**Density of states near the Fermi level of Si9GeSnC (Cm) as a function of share of Si replaced by Co**

For Si9GeSnC (Cm), the share of Si replaced by Co is varied until the density of states near the Fermi level reaches 0.200 states/eV per atom, within 0.010 states/eV per atom. Each value comes from PBEsol in VASP 6.6.1. Runs are only possible at the settings 0, 3.7, 5.56 and 11.11 %.

The search begins at 0 %, with a result of 0.130 states/eV per atom. Since the first run already sat at the end of the range and fell short of the target, only settings on one side are left. Next is 3.7 %: 0.193 states/eV per atom. This matches the target of 0.200 states/eV per atom within tolerance. The search stops after two runs.